We look for a crystal with a maximum zone-centre phonon frequency without LO shift of 554.4 cm⁻¹, within 30.0 cm⁻¹, among 14 crystals that contain boron. Each candidate is calculated separately with PET-OMAD-S, using UPET 0.3.1. Earlier calculations provide the volume per atom for every candidate. These values are collected in the following table.

| candidate | volume per atom (Å³) |
|---|---|
| Ta3B2 (P4/mbm) | 12.4 |
| Al2InBSb4 (P3m1) | 27.4 |
| B3Bi3N8 (P-6) | 11.5 |
| Sc3Al2BN6 (P3m1) | 11.6 |
| Ga7BN8 (Pm) | 10.5 |
| Al3B3P2N4 (Cm) | 12.4 |
| TaNbB2 (P4/mmm) | 12.0 |
| LaB6 (Pm-3m) | 10.3 |
| GaB12C2 (R-3m) | 7.8 |
| GaCu2BS4 (I-4) | 15.9 |
| ScAl2B5As8 (Cm) | 16.8 |
| YNi2B2C (I4/mmm) | 10.6 |
| Li2BC2 (I4/mmm) | 9.5 |
| Al3BAs4 (P-4m2) | 20.4 |

Among crystals that contain boron, a larger volume per atom has mostly gone together with a lower maximum zone-centre phonon frequency without LO shift in earlier results, and the search uses this as a guide. The first calculation, for B3Bi3N8, yields a maximum zone-centre phonon frequency without LO shift of 1068.8 cm⁻¹. The result lies above the target, so the next choice is Al3BAs4, with a larger volume per atom of 20.4 Å³. This gives 570.5 cm⁻¹. This crystal is therefore the one that was looked for, and the search ends here.